Identification among single layers of a crystal with a given ionisation energy

The question addressed here is which of 13 single layers reaches an ionisation energy of 5.751 eV, with a tolerance of 0.050 eV. It is answered by calculating the ionisation energy with HSE03 in VASP 6.6.1, candidate by candidate. All structures used here were previously relaxed with r2SCAN. For each candidate, the band gap is available from earlier work and appears in the table below.

| candidate | band gap (eV) |
|---|---|
| InTe | 1.951 |
| Sn3Se2S4 | 1.883 |
| GaIn5Te6 | 1.942 |
| ZrSeS | 1.379 |
| SnSeS | 1.545 |
| GaInTe2 | 2.010 |
| ZrSn2Se5S | 0.923 |
| PtSnSe2S2 | 1.906 |
| Ga2InTe3 | 2.015 |
| ZrSn2S6 | 1.652 |
| GaTe | 2.031 |
| PbO | 3.516 |
| Hf2Se3S | 1.237 |

For single layers, previous results show a tendency for the ionisation energy to be lower where the band gap is larger. This is used to guide the search.

1. For the first candidate, Ga2InTe3, the calculation yields 5.637 eV.
2. With the value too low, PtSnSe2S2 is chosen next for its smaller band gap of 1.906 eV. The calculation returns 6.529 eV.
3. That is too high, so the next candidate has a larger band gap: GaInTe2, at 2.010 eV. It gives 5.680 eV.
4. Too low. The search turns to GaIn5Te6, whose band gap of 1.942 eV is smaller, and finds 5.722 eV.

This lies within the tolerance around the target of 5.751 eV, so this crystal is the one sought. The search required four runs.